Which of 10 crystals that contain tantalum has a transverse speed of sound of 1.3 km/s, to within 0.1 km/s? The transverse speed of sound is calculated with PET-OMAD-S in UPET, one candidate at a time. The candidates, with their known mean atomic mass:

| candidate | mean atomic mass (u) |
|---|---|
| Ta3MoSe6 (R3) | 111.26 |
| Ta2P3 (Pnma) | 90.96 |
| YTaGa3Ag3 (P-4m2) | 100.33 |
| Ta2C (CdI2 type) | 124.64 |
| TaCu (R-3m) | 122.25 |
| Ta10NbV (C2/m) | 162.78 |
| TaNbMo2As8 (P1) | 88.76 |
| TaNb3C4 (Pm-3m) | 63.46 |
| TaNbC2 (Cm) | 74.47 |
| Zr3Ta2C5 (R-3m) | 69.56 |

Earlier results suggest a rule for crystals that contain tantalum. Those with a higher mean atomic mass mostly show a lower transverse speed of sound, and the next candidate is picked accordingly.

Zr3Ta2C5 is calculated first and gives 4.1 km/s. Above the target, so the search moves to a higher mean atomic mass. Ta10NbV, with 162.78 u, gives 1.3 km/s. The crystal matches the target of 1.3 km/s, so no further crystals need checking.